**Tuning the density of Au4Pb2SbP3 (Cm) by share of P replaced by As**

The question is which share of P replaced by As brings the density of Au4Pb2SbP3 (Cm) to 9.878 g/cm³, within 0.009 g/cm³. It is answered with PET-MAD-S 1.6 in UPET 0.3.1. The data set covers 0, 33.3, 66.7 and 100 % and no other settings.

We start at 0 %. This gives 10.012 g/cm³.

The first run used a setting at one end of the range. Its result was too high. Only settings on one side are left. The next run uses 33.3 % and gives 9.902 g/cm³.

The direction is right, but the step was too small. A run at 66.7 % gives 9.857 g/cm³.

The results for 33.3 % and 66.7 % lie on either side of 9.878 g/cm³. No setting lies between them. Neither result is within the tolerance. The best one is 66.7 %, which gives 9.857 g/cm³. A straight line gives about 51 % for the target.

The runs are listed here in the order they were made.

```
share replaced (%)  density (g/cm³)
0                            10.012
33.3                          9.902
66.7                          9.857
```